## Finding a suitable band gap among crystals of three elements

Among 8 crystals of three elements, the aim was to find one with a band gap of 4.2 eV, within 0.1 eV. Each candidate was calculated separately with PBEsol in SIESTA 5.4.2.

From earlier calculations, the formation energy of every candidate was already known. These values are listed below.

```
candidate         formation energy (eV/atom)
TiSi3O8 (P3m1)                         -2.83
Ni7RuSi8 (Cm)                          -0.58
Si2Ge3Sn (I-4m2)                        0.06
SrSiAs2 (I-42d)                        -0.67
Mn2HgS3 (P3m1)                         -0.37
VSiC2 (P3m1)                            0.03
Ni7PtSi8 (Cm)                          -0.59
Lu2HgS4 (spinel)                       -1.61
```

Among crystals of three elements, a higher formation energy had mostly come with a smaller band gap in earlier results, so this trend was followed when picking candidates.

1. The first calculation was for SrSiAs2, and the result was 0.7 eV.
2. This was too low, so a crystal with a lower formation energy was chosen next: TiSi3O8, whose formation energy was -2.83 eV/atom. It gave 4.2 eV.

The result was within the tolerance, so this crystal was the one looked for.